**Setting the minimum direct gap of SiGeO4 (Cmmm) by strain along [001] under uniaxial stress**

Target: a minimum direct gap of 2.78 eV for SiGeO4 (Cmmm), within 0.03 eV. Setting: strain along [001] under uniaxial stress. Method: MS2 in GPAW 26.7.0. Before these calculations, the crystal structures were relaxed with PBE. For this, the options are -1.5, 0, +1.5 and +3 %, with nothing outside that list.

Run one is at 0 % and comes out at 3.10 eV. Since the result is above the target and one run cannot show the way, the next run is at +3 %. It comes out at 2.77 eV. This result is within tolerance, and the search is done. To hit 2.78 eV exactly, interpolation between the runs suggests about +2.91 %.